# Tuning the volume per atom of Nb5CN4 (R-3m) by pressure

Goal: find the pressure at which the volume per atom of Nb5CN4 (R-3m) equals 10.43 Å³ to within 0.01 Å³. Method: PBEsol calculations in Quantum ESPRESSO. For this question, the set of allowed settings is fixed: 0, 3, 6 and 9 GPa.

Run 1 is at 9 GPa and gives 10.34 Å³.

At this point the result is too low. It is known that pressure lowers the volume per atom. Applying this, the next setting is 3 GPa, and the run gives 10.52 Å³.

The linear estimate from the last two runs is about 6.0 GPa. At 6 GPa, the nearest available setting, the result is 10.42 Å³.

With 10.42 Å³ at 6 GPa, the target of 10.43 Å³ is met.